Finding the biaxial strain in the (0001) plane at which In4Te2SeS (P3m1) attains a chosen strain normal to the plane

I sought the biaxial strain in the (0001) plane at which the strain normal to the plane of In4Te2SeS (P3m1) reaches 0.621 % within 0.100 %, using vdW-DF-C09 calculations in SIESTA 5.4.2. Calculations can be carried out only at the following settings: -1.5, -0.75, +0.75 and +1.5 %.

The initial calculation at -1.5 % resulted in 1.223 %. It is known that a crystal that is stretched in a plane usually gets thinner across it. As my value so far was too high, I moved to -0.75 %, where the calculation gave 0.583 %. The result agrees with the target within the tolerance, and the search was complete after two runs.